**Which pressure gives SiO2 (P4_32_12) the wanted lattice parameter a**

The goal is to find the pressure at which the lattice parameter a of SiO2 (P4_32_12) comes to 4.84 Å, give or take 0.02 Å. The tool for this is PBEsol, run in VASP. Runs were possible at a fixed set of values, namely 0, 2.5, 5, 7.5 and 10 GPa.

A first run at 0 GPa returns 5.05 Å. The result is too high. Basic physics says that pressure usually shortens the lattice parameters. This makes 2.5 GPa the sensible next setting. It returns 4.83 Å. The value falls within the tolerance. With two runs, the search is complete.